### Screening aluminium vacancies for a particular defect formation energy

Which of 13 aluminium vacancies has a defect formation energy of 7.6 eV, within 0.4 eV? The defect formation energy is calculated with PBEsol in VASP, one candidate at a time.

For each candidate, the outward shift of the neighbours is already known from previous calculations:

| candidate | crystal structure | defect | mean outward shift of neighbours (Å) |
|---|---|---|---|
| Al7GaN8 | Pmm2 | Al vacancy (site 4 of 5), cell of 31 atoms | 0.24 |
| AlIn3O6 | R3 | Al vacancy, cell of 39 atoms | 0.21 |
| Al6PN5 | P3m1 | Al vacancy (site 1 of 6), cell of 35 atoms | 0.39 |
| Al4CuRu | I422 | Al vacancy, cell of 23 atoms | -0.02 |
| Al4CoNiRh2 | P4/mmm | Al vacancy, cell of 31 atoms | 0.01 |
| Ta2Al12WMo | Pmmm | Al vacancy (site 6 of 6), cell of 31 atoms | -0.06 |
| YSc2Al2N5 | R3m | Al vacancy (site 1 of 2), cell of 39 atoms | 0.12 |
| Al2Pt | antifluorite | Al vacancy, cell of 47 atoms | -0.01 |
| Zr3Ta3Al2C4 | P-3m1 | Al vacancy, cell of 35 atoms | -0.01 |
| AlGa2N3 | I-4m2 | Al vacancy, cell of 29 atoms | 0.23 |
| LaAl3Pd2 | P6/mmm | Al vacancy, cell of 35 atoms | -0.03 |
| Al4GeO8 | C2/m | Al vacancy (4-fold site), cell of 25 atoms | 0.15 |
| Y2AlN3 | R3 | Al vacancy (site 2 of 2), cell of 23 atoms | 0.48 |

For aluminium vacancies, earlier work suggests a general tendency: where the outward shift of the neighbours is larger, the defect formation energy is mostly higher as well. The search makes use of this.

Calculated first, the Al vacancy in AlIn3O6 has a defect formation energy of 12.7 eV.

The result exceeds the target, and the search turns to a smaller outward shift of the neighbours. The choice is the Al vacancy in Al2Pt, at -0.01 Å, which yields 2.6 eV.

A linear estimate from the last two results gives an outward shift of the neighbours of about 0.10 Å. The Al vacancy in YSc2Al2N5 is nearest among those left. Its outward shift of the neighbours is 0.12 Å, and it gives 7.8 eV.

This is the crystal the search was meant to find, and it took three runs to reach it.